The aim is to determine at which biaxial strain in the (001) plane the birefringence of LiH (rock salt) reaches -0.0246, within 0.0050. This is addressed with calculations at the PBE level in ABINIT. The underlying structures are those obtained from an earlier relaxation with PBEsol. Calculations are available only at -2, -1, 0, +1 and +2 %.

The first run, at -1 %, gives 0.0234. Since the result exceeds the target and the direction of the dependence is not yet known, a further run follows at +1 %. The result there is -0.0225. The value is thus close enough to the target of -0.0246, and the search concludes.